At what strain along [100] under uniaxial stress does the mean nearest-neighbour distance of HfGeSn2O8 (Cmm2) come to 1.971 Å, to within 0.002 Å? I looked for it with MACE-MPA-0, run in MACE 0.3.16. Any run would have to use one of -3, -1.5, 0, +1.5 and +3 %.

I started at +3 %. That gives 2.003 Å. The current value is too high. The relevant fact here is that stretching a crystal usually moves its atoms apart. Following it, the next setting is 0 %. That run gives 1.990 Å.

The linear estimate from the last two runs is about -4.4 %. I used -3 %, the closest setting, and got 1.967 Å. The target is bracketed by -3 % and 0 %. A run at -1.5 %, between the two, gives 1.978 Å. The target of 1.971 Å lies between the results for -3 % and -1.5 %. These two are neighbouring settings. Neither result is within the tolerance. The closer one is -3 %, with 1.967 Å. A straight line between the two results would reach the target at about -2.5 %.

The table below lists every run in the order it was done.

```
strain (%),mean nearest-neighbour distance (Å)
3,2.003
0,1.990
-3,1.967
-1.5,1.978
```